### Searching crystals that contain cadmium for a chosen formation energy

Here the target is a formation energy of -0.776 eV/atom, within 0.050 eV/atom. There are 11 crystals that contain cadmium to choose from. We work through them one at a time with PBE in VASP. We start from known values. Earlier calculations give the mean nearest-neighbour distance listed here for each candidate.

| candidate | structure | mean nearest-neighbour distance (Å) |
|---|---|---|
| MgZn6CdO8 | Pm | 2.01 |
| ZrCdO3 | R3c | 2.11 |
| Ca4Cd4AsP3Cl4 | P-6m2 | 2.68 |
| Zn5CdSeS5 | P3m1 | 2.38 |
| Li4Zn3CdP4 | P-43m | 2.50 |
| CdGeTeSe | R3m | 2.86 |
| MgCd3SeS3 | Pm | 2.54 |
| BaCd3S4 | Pm-3m | 2.91 |
| CdSnTe3 | R3m | 3.01 |
| Mg2ZnCdCu2O6 | Cm | 2.00 |
| GaCd2CuSe4 | I-42m | 2.52 |

In crystals that contain cadmium, mean nearest-neighbour distance and formation energy mostly move together. Those with a larger mean nearest-neighbour distance tend to have a higher formation energy. We choose with this in mind.

Mg2ZnCdCu2O6 comes first. Its formation energy is -1.379 eV/atom. That is too low. So we pick a crystal with a larger mean nearest-neighbour distance: Zn5CdSeS5, whose mean nearest-neighbour distance is 2.38 Å. It gives -0.739 eV/atom. The search ends here. This crystal is the one.